Using the chgnet package at the CHGNet 0.3.0 level, I search 10 crystals of three elements for a mean nearest-neighbour distance of 2.970 Å, with a tolerance of 0.040 Å, calculating one candidate at a time. Below, the candidates are listed with their mean atomic mass, which is already known.

| candidate | structure | mean atomic mass (u) |
|---|---|---|
| VMnO3 | R3c | 30.78 |
| Ti3VO8 | Cmmm | 26.88 |
| ZrMoC2 | R-3m | 52.80 |
| Pb2TeSe | Pmc2_1 | 155.24 |
| ZrTiO4 | R-3m | 33.85 |
| SnPb3Se4 | Cmmm | 132.02 |
| SiGeO4 | I4_1/amd | 27.45 |
| HfTiO4 | I4_1md | 48.39 |
| HfTi3O8 | C2/m | 37.51 |
| Ca2PI | R-3m | 59.51 |

Among crystals of three elements, a higher mean atomic mass has mostly gone with a larger mean nearest-neighbour distance in earlier results, and I rely on this to choose among the candidates. I start with VMnO3, whose mean nearest-neighbour distance comes out as 1.945 Å. Too low. A crystal with a higher mean atomic mass comes next, namely SnPb3Se4 at 132.02 u, which gives 3.076 Å. The value lies above the target, so I select Ca2PI, with a lower mean atomic mass of 59.51 u. I find 2.997 Å. This crystal is the one sought, as its value is close enough to 2.970 Å to meet the tolerance.